Target: an in-plane stress of −4.4 GPa for Al3NiRu2 (Cmmm), to within 0.4 GPa, by varying the biaxial strain in the (001) plane. Calculations were done with SevenNet-l3i5 in SevenNet 0.13.0. Only -1.5, -0.75, +0.75 and +1.5 % can be used as settings for the runs.

Starting at +1.5 %, we obtain 4.0 GPa. The value so far is too high. Since more stretching needs more tensile stress, the next run uses +0.75 %, which gives 2.0 GPa. From the last two runs, a linear estimate gives roughly −1.65 %. The run at −1.5 %, the closest available, yields −4.1 GPa. That falls within the tolerance, which ends the search after three runs.